At which biaxial strain in the (0001) plane does the mean nearest-neighbour distance of GeTe (R3m) come to 2.8439 Å, within 0.0030 Å? We answer this with PBE calculations in CP2K. Runs are available at -2, -1, 0, +1 and +2 % and at no other setting.

The first run, at 0 %, gives 2.8603 Å.

The value so far is too high. Since stretching a crystal usually moves its atoms apart, the search moves to −1 %, which gives 2.8457 Å.

That meets the target of 2.8439 Å within the tolerance, and the search stops after two runs.